To see at which pressure ZnSnP2 (chalcopyrite) attains a density of 5.6 g/cm³, within 0.2 g/cm³, we run a sequence of calculations with PBE in the unnamed plane-wave code. The calculations are limited to a fixed set of settings, namely -2, -1, 0, 1.8, 9, 18, 45 and 60 GPa, and no values in between are available.

Starting at 0 GPa, we find 4.4 g/cm³. The value so far is too low. Since pressure raises the density, the next setting should lie on the side this indicates, and so we take 45 GPa, which gives 6.1 g/cm³. With the target between the values at 0 GPa and 45 GPa, we choose 9 GPa, which sits between them, and get 4.9 g/cm³. Treating the last two runs as lying on a straight line, the target falls at about 30.0 GPa. At 18 GPa, the nearest available setting, we find 5.3 g/cm³. No available setting meets the tolerance. The target of 5.6 g/cm³ lies between the results for the neighbouring settings 18 GPa and 45 GPa, yet both miss it by too much. The nearest is 18 GPa, with 5.3 g/cm³, and linear interpolation places the target at roughly 28.1 GPa.